**Finding a target volume per atom among crystals that contain lithium**

Goal: a volume per atom of 7.746 Å³, to within 0.800 Å³. The candidates are 16 crystals that contain lithium. MACE-MPA-0+D3(BJ) calculations in MACE are run for one at a time.

Each candidate comes with a known mean atomic mass:

| candidate | mean atomic mass (u) |
|---|---|
| LiGa2AgSe4 (I-4) | 71.27 |
| LiGaTe2 (I-42d) | 82.97 |
| NaLiY2S4 (Cm) | 42.00 |
| LiSbSe2 (P4/nmm) | 71.66 |
| CaLiSnHO4 (P2_1) | 28.84 |
| LiBiI4 (C2/m) | 120.59 |
| LiTaNbAgO6 (R3) | 48.47 |
| CsLiTa2O6 (Fm-3m) | 59.77 |
| NaLiS2 (P-3m1) | 23.51 |
| Li3SbO4 (P-43m) | 25.82 |
| Li2Bi2SO3 (Imm2) | 63.99 |
| Li2SnS3 (Cmc2_1) | 38.13 |
| Na3LiC4 (Pmm2) | 15.49 |
| LiCuO (I4/mmm) | 28.83 |
| Li2O (antifluorite) | 9.96 |
| Li2PdH4 (I4/mmm) | 17.76 |

Earlier results for crystals that contain lithium show a trend. Those with a higher mean atomic mass mostly have a larger volume per atom. This guides the choice.

For LiCuO, the first candidate, the calculation gives 11.326 Å³. The value is above the target. Next is Na3LiC4, with a lower mean atomic mass of 15.49 u. It gives 15.898 Å³. For Na3LiC4, the value went the wrong way. So mean atomic mass alone does not decide the result. We continue. A crystal with a lower mean atomic mass is required, as the last value is too high. Li2O, whose mean atomic mass is 9.96 u, yields 7.960 Å³. Close enough. This is the crystal with a result near 7.746 Å³, and no more candidates are needed.